## Dependence of the in-plane stress of CaCuP (P6_3/mmc) on biaxial strain in the (0001) plane

Target: an in-plane stress of -2.187 GPa ± 0.200 GPa for CaCuP (P6_3/mmc). Parameter varied: biaxial strain in the (0001) plane. Method: r2SCAN, VASP. The protocol allows calculations at -1, -0.5, +0.5 and +1 % and at no intermediate or further settings.

Run 1, at +0.5 %, gives 1.053 GPa. At this stage the result is too high, and more stretching needs more tensile stress. Setting -0.5 % is therefore run next. It gives -1.095 GPa. A straight line through the last two runs reaches the target at about -1.01 %. The nearest available setting is -1 %, which gives -2.233 GPa. This meets the target of -2.187 GPa within the tolerance, and the search stops here.